At which strain along [010] under uniaxial stress does the density of Si5GePb2 (Cm) come to 5.335 g/cm³, within 0.006 g/cm³? This is determined below with r2SCAN in VASP 6.6.1. The settings considered here are restricted to -3, -2, -1 and 0 %.

The first run, at −1 %, yields 5.316 g/cm³. It is known that stretching a crystal usually lowers its density. With the current value too low, the calculation was therefore repeated at −2 %, which yielded 5.345 g/cm³. The results for −2 % and −1 % lie on either side of 5.335 g/cm³, and no other settings are available between them. Since both miss the tolerance, the search is concluded without success. The closer result, 5.345 g/cm³, belongs to −2 %, and a linear estimate places the target near −1.7 %.